At which pressure does the lattice parameter c of SrSnS3 (Amm2) reach 6.33 Å, within 0.01 Å? Calculations with PBE in CP2K 2026.2 answer this. The choice is limited to 0, 1.5, 3 and 4.5 GPa, since runs are possible only there.

The first run, at 4.5 GPa, gives 6.15 Å. The value so far is too low. Since pressure usually shortens the lattice parameters, the next setting is 3 GPa, which gives 6.23 Å. By a straight line through the last two points the target lies at about 1.1 GPa. The run at 1.5 GPa, nearest to it, gives 6.33 Å. The result is within the tolerance, and no further run is needed.